# Searching among crystals of two elements for a chosen density

We look for a crystal with a density of 5.34 g/cm³, within 0.40 g/cm³, among 13 crystals of two elements. Each candidate is calculated separately with MS-B86bl, using VASP.

The following table lists the candidates together with their known mean atomic mass.

| candidate | structure | mean atomic mass (u) |
|---|---|---|
| ZrP | P6_3/mmc | 61 |
| AgAu | R-3m | 152 |
| Ta4W5 | P-3m1 | 183 |
| TiTa | P4/mmm | 114 |
| V2O3 | R-3c | 30 |
| Al2Ir | P-62m | 82 |
| TiN | WC type | 31 |
| WP2 | Cmc2_1 | 82 |
| Al2Ni | P-62m | 38 |
| Ag8Sn | I4/mmm | 109 |
| NiC | Cmcm | 35 |
| NiB | Cmcm | 35 |
| NiAu | R-3m | 128 |

Among crystals of two elements, a higher mean atomic mass has mostly gone together with a higher density in earlier results, and the search uses this as a guide. The search starts with Ag8Sn. Its calculated density is 10.19 g/cm³. The result lies above the target, so the next choice is ZrP, with a lower mean atomic mass of 61 u. This gives 5.43 g/cm³. The result falls within the tolerance, so this crystal is the one sought, found after two runs.